The biaxial strain in the (110) plane at which InSb (zinc blende) attains a volume per atom of 34.62 Å³, within 0.08 Å³, is sought through calculations with HSE06 in VASP. The runs are restricted to -1.6, -0.8, 0, +0.8 and +1.6 %.

The first run, at -1.6 %, gives 34.22 Å³.

The result is too low, and because stretching a crystal usually gives it more volume, the correction points toward -0.8 %. The run there gives 34.60 Å³. The target of 34.62 Å³ is thus met within the tolerance.